The task is to find the biaxial strain in the (0001) plane at which AlGaIn2O6 (P-6m2) has a density of 6.026 g/cm³, within 0.010 g/cm³. The runs use PBE+D3(BJ) in SIESTA 5.4.2. Only the following settings are available: 0, +1.2, +2.4 and +3.6 %.

Run one is made at +3.6 % and gives 5.811 g/cm³. Here the value is too low. It is known that stretching a crystal usually lowers its density, so +2.4 % is chosen next. The run gives 5.878 g/cm³.

Next comes 0 %, the available setting nearest to −0.3 %, where a straight line through the last two runs reaches the target. It gives 6.029 g/cm³. This is within the tolerance, so the search ends here.

Listed below, in order of execution, are the runs described so far.

| strain (%) | density (g/cm³) |
|---|---|
| 3.6 | 5.811 |
| 2.4 | 5.878 |
| 0 | 6.029 |